The search covers 12 films with (11-20) faces and stops at one whose ionisation energy is 4.21 eV, within 0.10 eV. Calculations use PBE in GPAW 26.7.0, one candidate per run.

For each candidate, the band gap is already known from earlier calculations:

| candidate | crystal structure | film | band gap (eV) |
|---|---|---|---|
| Zn2CdSe3(11-20) | P3m1 | 4.2 Å | 2.16 |
| AlCuO2(11-20) | P6_3/mmc | 4.3 Å | 1.31 |
| Sn3Te2Se(11-20) | P-3m1 | 8.9 Å | 0.64 |
| K2Sn2SbAs(11-20) | P3m1 | 6.5 Å | 0.54 |
| SrMg2N2(11-20) | P-3m1 | 3.6 Å | 0.51 |
| LiGaTe2(11-20) | R3m | 15.4 Å | 0.43 |
| SiGeSn2(11-20) | R3m | 6.5 Å, H-capped | 1.21 |
| TiZnO3(11-20) | R3c | 10.3 Å | 2.18 |
| Si3Ge2Sn(11-20) | P3m1 | 4.1 Å, H-capped | 2.03 |
| InCuTe2(11-20) | P3m1 | 8.8 Å | 0.17 |
| Zn3Te2Se(11-20) | P3m1 | 8.5 Å | 1.69 |
| SnPbSeS(11-20) | R3m | 4.3 Å | 1.39 |

The choice of candidate follows a trend from earlier results for films with (11-20) faces: where the band gap is larger, the ionisation energy is mostly higher as well. First calculated is SiGeSn2(11-20). Its ionisation energy comes out as 4.64 eV. Since the value is above the target, a crystal with a smaller band gap is chosen next. This is Sn3Te2Se(11-20), at 0.64 eV, and it gives 4.58 eV. With the value too high, LiGaTe2(11-20) follows, with a smaller band gap of 0.43 eV. It yields 5.11 eV. Against expectation, LiGaTe2(11-20) moves the result away from the target. Since band gap does not account for everything, the search proceeds. To lower the result, the search moves to a smaller band gap, choosing InCuTe2(11-20) (0.17 eV). Its result is 4.26 eV. The result is close enough to the target, and the search stops at this crystal.